Screening crystals that contain germanium by volume per atom

The task is to find which of 13 crystals that contain germanium has a volume per atom of 15.42 Å³, within 0.60 Å³. The volume per atom is calculated for one candidate at a time with r2SCAN in VASP.

The following table gives the known mean atomic mass of each candidate.

\begin{tabular}{lrr}
\hline
candidate & structure & mean atomic mass (u) \\
\hline
SiGe2Sn & P6\_3mc & 73 \\
GePbC2 & P3m1 & 76 \\
TiCo6Si3Ge3 & P-6m2 & 54 \\
Zr3Ge4Sn & P-43m & 85 \\
Ga4GeO8 & C2/m & 37 \\
LiYGe & P6\_3mc & 56 \\
SiGeSn4N8 & Pm & 49 \\
HfSi2Ge4SnO16 & C2/m & 37 \\
SiGeSn2O8 & C2/m & 39 \\
Co3NiSiGe & Pm & 56 \\
Cu2Ge & antifluorite & 67 \\
PtGeSb2TeSe4 & Cm & 106 \\
ZrTa5Ge3C3 & P3m1 & 104 \\
\hline
\end{tabular}

In earlier results for crystals that contain germanium, the volume per atom has mostly been larger where the mean atomic mass is higher, so the mean atomic mass serves as a guide for picking candidates.

1. Our first calculation, for Zr3Ge4Sn, gives a volume per atom of 29.21 Å³.
2. The target lies below this result, so the search continues with Ga4GeO8, which has a lower mean atomic mass of 37 u. It yields 10.93 Å³.
3. Drawing a straight line through the last two results, we expect the target near a mean atomic mass of 49 u. The closest remaining candidate is SiGeSn4N8 at 49 u, which gives 14.81 Å³.
4. The linear estimate from the last two results is a mean atomic mass of about 51 u. We take TiCo6Si3Ge3, the nearest candidate left with 54 u, and obtain 12.00 Å³.
5. The result for TiCo6Si3Ge3 moved away from the target, against the rule of thumb, so the mean atomic mass is not all that counts. The search goes on. Since the value is too low, we pick Cu2Ge, whose mean atomic mass is higher at 67 u. The calculation gives 14.83 Å³.

Since this matches 15.42 Å³ within the tolerance, the search ends with this crystal.